The question is at which pressure the minimum direct gap of CdPbTe2 (P3m1) reaches 1.27 eV, within 0.01 eV. It is answered by PBE calculations in FLEUR. All structures had been relaxed beforehand, with LDA. No settings other than 0, 0.5, 1, 1.5 and 2 GPa are accessible for the runs.

First, 0.5 GPa is tried. This gives 1.41 eV. This is too high, and with one run it is not yet known which way to go. A second run is made at 0 GPa, giving 1.45 eV. The last two runs are joined by a straight line, which meets the target at about 2.25 GPa. The nearest setting, 2 GPa, gives 1.24 eV. The linear estimate from the last two runs is about 1.71 GPa. At 1.5 GPa, the closest setting available, 1.29 eV is obtained. The search ends without a setting inside the tolerance. Of the two neighbouring settings 1.5 GPa and 2 GPa, whose results enclose the target of 1.27 eV, the closer one is 1.5 GPa, at 1.29 eV. Linear interpolation between them places 1.27 eV at about 1.70 GPa.